This search asks at which biaxial strain in the (001) plane NiCu (Pmmn) reaches a density of 9.21 g/cm³, within 0.02 g/cm³. GPAW 26.7.0 with PBEsol supplies the values. The available runs use -0.75, 0, +0.75 and +1.5 %, and nothing lies in between.

The first run, at 0 %, gives 9.33 g/cm³. At this point the value is too high. The next run uses +0.75 %, because stretching a crystal usually lowers its density, and it gives 9.26 g/cm³.

A linear estimate gives about +1.29 %. Since +1.5 % is the nearest available setting, we run it and get 9.18 g/cm³. The target of 9.21 g/cm³ lies between the results for +0.75 % and +1.5 %, two neighbouring settings, but neither result falls within the tolerance. The closest is +1.5 %, with 9.18 g/cm³. A straight line between the two results reaches the target at about +1.22 %.